We seek a crystal with a density of 7.22 g/cm³, within 0.30 g/cm³, among 14 crystals of space group P-4m2. Each candidate is calculated in turn with PBEsol, using GPAW.

For each candidate the mean atomic mass is known in advance, as listed below.

| candidate | mean atomic mass (u) |
|---|---|
| CeIn3Cd2Rh | 116.04 |
| MnCoPd3Pt3 | 127.30 |
| Sr3Hf3In2C2 | 105.20 |
| ZrNbGe2O8 | 38.12 |
| ZnHgS2 | 82.52 |
| HfPtS4 | 83.64 |
| CsKMgSe2 | 70.85 |
| Fe3Co2Ni3 | 57.69 |
| ZrHfPt2Ge2 | 134.19 |
| ZrHfSe4 | 97.60 |
| TaSi5Ge6 | 63.10 |
| Ge3C | 57.48 |
| ZrHfN2F2 | 55.95 |
| InNiSb2 | 104.26 |

In crystals of space group P-4m2, the density has mostly increased with the mean atomic mass in earlier results. The search relies on this tendency when choosing candidates. Sr3Hf3In2C2 is calculated first. The result is 7.73 g/cm³. Too high a value calls for a lower mean atomic mass. The candidate ZrHfSe4, with 97.60 u, is calculated next and gives 7.03 g/cm³. This crystal is therefore the one sought, and the search ends.